## On the biaxial strain in the (010) plane at which Na2SiO3 (Cmc2_1) attains a set mean nearest-neighbour distance

The biaxial strain in the (010) plane is to be found at which Na2SiO3 (Cmc2_1) has a mean nearest-neighbour distance of 1.8574 Å, within 0.0002 Å. Calculations are done with PET-OMAD-S in UPET. Runs can be performed at the following settings only: -1, 0, +1 and +2 %.

A first run at 0 % gives 1.8526 Å.
The value so far is too low. Since stretching a crystal usually moves its atoms apart, +1 % was run next. It gave 1.8567 Å.
Progress was made in the right direction, but more is needed. A run at +2 % gives 1.8578 Å.
The results of +1 % and +2 %, two neighbouring settings, lie on either side of 1.8574 Å. Neither is within the tolerance, so no setting is found. The nearer result is that of +2 %, 1.8578 Å. Interpolating linearly gives an estimate of about +1.6 %.